### Searching among crystals that contain oxygen for a target band gap

Which of 11 crystals that contain oxygen has a band gap of 3.021 eV, within 0.100 eV? The band gap is calculated for one candidate at a time with PBE+D3 in CP2K.

The table below lists the volume per atom of the candidates, as obtained in earlier calculations.

```
candidate      structure  volume per atom (Å³)
ZnCd3O4             C2/m                 12.65
Si3GeO8             P2/m                  8.39
LuGa2InO6          P-3m1                 12.09
Zn4SiSnO8          F-43m                 11.02
Sr2MgCu2Bi2O8     I4/mmm                 14.21
Sr6GeSnO2         P4/mmm                 26.74
NaGaH4O4            P2/m                  9.16
LiGaH4O4            P2/m                  7.83
CaMgO2            P4/mmm                 12.10
SnSiO4             F-43m                 22.74
Li2SiPbO4           Pmmm                 10.76
```

Earlier results for crystals that contain oxygen show a tendency for the band gap to be smaller when the volume per atom is larger. This is used to guide the selection.

1. A first calculation for LiGaH4O4 yields 3.154 eV.
2. This is too high, so a crystal with a larger volume per atom comes next: Si3GeO8, whose volume per atom is 8.39 Å³. It gives 3.435 eV.
3. Against the expected trend, Si3GeO8 moves the result away from the target, which shows that the volume per atom is not all that counts. We continue the search. With the result above the target, we continue with Li2SiPbO4, whose volume per atom is larger at 10.76 Å³. It gives 0.000 eV.
4. From the last two results, a linear estimate suggests a volume per atom of about 8.68 Å³. We therefore calculate NaGaH4O4, whose volume per atom of 9.16 Å³ is the closest left, and obtain 2.933 eV.

No further crystals need to be examined, since this one meets the target within the tolerance.